Which crystal, of 9 crystals of space group I4/m, reaches a Debye temperature of 887 K, within 30 K? Candidates are calculated singly with PBEsol in VASP. From earlier calculations, the mean nearest-neighbour distance is known for every candidate:

| candidate | mean nearest-neighbour distance (Å) |
|---|---|
| ScAu4 | 2.868 |
| Sc4GaN5 | 2.203 |
| Ni4W | 2.503 |
| Tl2Te5 | 2.922 |
| YAl4N5 | 1.981 |
| Sc4InN5 | 2.192 |
| Sc4AlN5 | 2.155 |
| Ba2HfPbO6 | 2.216 |
| In2TeS4 | 2.521 |

For crystals of space group I4/m, earlier results link a larger mean nearest-neighbour distance to a lower Debye temperature in most cases, which helps pick the next candidate.

First: In2TeS4. Result: 202 K.

Below the target. YAl4N5 has a smaller mean nearest-neighbour distance, 1.981 Å, and gives 876 K.

This crystal meets the target of 887 K, and the search ends after two runs.